A wanted electronic permittivity within a set of crystals of three elements

The task is to find, among 10 crystals of three elements, one whose electronic permittivity is 8.741 to within 0.200. Each candidate is calculated in turn with LDA in VASP 6.6.1. Before these calculations, the structures had been relaxed with r2SCAN, which is not the method used for the values here.

The table below lists the band gap of each candidate, taken from earlier calculations.

| candidate | structure | band gap (eV) |
|---|---|---|
| Al4AsP3 | Amm2 | 1.2 |
| BaTiO3 | R3m | 2.4 |
| Hf3SnO8 | Immm | 2.6 |
| SiC2N4 | Pn-3m | 4.2 |
| LaCuO2 | P6_3/mmc | 2.4 |
| CaSnO3 | R-3 | 3.1 |
| HfSiS4 | I4_1/amd | 1.6 |
| ZnCO3 | R-3c | 3.6 |
| LaAgO2 | P6_3/mmc | 2.8 |
| MgHfO3 | R-3 | 4.9 |

Earlier results for crystals of three elements show that those with a larger band gap mostly have a lower electronic permittivity. We use this to guide the choice.

Our first calculation is for ZnCO3, with a result of 3.476. Too low. We therefore choose Al4AsP3, with a smaller band gap of 1.2 eV, and obtain 8.652. This result agrees with 8.741 within the tolerance, and the search ends with this crystal after two runs.